## Search among point defects in crystals that contain nitrogen for a target defect formation energy

The defect formation energy of 9 point defects in crystals that contain nitrogen is calculated one by one with PET-MAD-S 1.6 in UPET until one comes to 4.3 eV within 0.1 eV.

Earlier calculations provide the outward shift of the neighbours for all candidates, as shown here.

```
candidate    crystal structure                                      defect  mean outward shift of neighbours (Å)
Zr2HfN3                  P-3m1  N vacancy (next to 6 Zr), cell of 23 atoms                                   0.0
WMoN2                    P-6m2  N vacancy (next to 6 Mo), cell of 31 atoms                                  −0.1
ZrHf2TiC2N2             P4/mmm                Ti vacancy, cell of 31 atoms                                   0.1
AlIn7N8                     Cm   N vacancy (site 1 of 6), cell of 31 atoms                                   0.0
TaNbN2                      Pm  Ta vacancy (site 3 of 3), cell of 23 atoms                                   0.1
Hf2TiN3                  P-3m1                Hf vacancy, cell of 23 atoms                                   0.1
HfNb2CN2                 P-3m1         Nb-on-Hf antisite, cell of 24 atoms                                   0.0
Hf4CN2                    Cmme   N vacancy (site 2 of 2), cell of 27 atoms                                   0.0
GaB5PN5                   P3m1                 P vacancy, cell of 47 atoms                                  −0.1
```

Among point defects in crystals that contain nitrogen, a larger outward shift of the neighbours has mostly gone with a higher defect formation energy in earlier results. The choice of the next candidate relies on this, within point defects in crystals that contain nitrogen only.

1. The first candidate is the Nb-on-Hf antisite in HfNb2CN2, with a defect formation energy of 2.0 eV.
2. This is too low, so a crystal with a larger outward shift of the neighbours is next: the Ti vacancy in ZrHf2TiC2N2, with 0.1 Å. It gives 4.3 eV.

The value lies within the tolerance, so this crystal is the answer to the search.